## Computational search for a given formation energy in crystals of space group P2_1/c

Among 12 crystals of space group P2_1/c, one with a formation energy of -1.4556 eV/atom, within 0.0800 eV/atom, is sought. The formation energy is calculated for one candidate at a time at the PBEsol level with Quantum ESPRESSO.

The mean nearest-neighbour distance of each candidate, as known from earlier calculations, is listed in the following table.

```
candidate	mean nearest-neighbour distance (Å)
CoCuTe4	2.566
CaMgO4	1.718
CuBO2	1.490
PdPtAs4	2.454
GeSnSe4	2.563
TaNO	2.016
AgBO2	1.592
WMoO4	1.963
TaAsO	2.203
NbAlO4	1.919
Bi2O3	2.181
TaPO	2.172
```

For crystals of space group P2_1/c, it is known from earlier results that the formation energy is mostly higher where the mean nearest-neighbour distance is larger. This relation is applied when candidates are chosen.

A value of -0.1211 eV/atom is obtained for CoCuTe4, the first candidate. The result lies above the target, and the next candidate is therefore NbAlO4, whose mean nearest-neighbour distance is smaller at 1.919 Å. A value of -2.6847 eV/atom is obtained. The target is estimated at a mean nearest-neighbour distance of about 2.229 Å by a straight line through the last two points, and TaAsO, with 2.203 Å, is the closest remaining choice. It gives -1.3020 eV/atom. A straight line through the last two results places the target at a mean nearest-neighbour distance of about 2.171 Å. Of the remaining candidates, TaPO (2.172 Å) lies closest and gives -1.4572 eV/atom. This crystal is therefore the one sought, and the search was ended after four runs.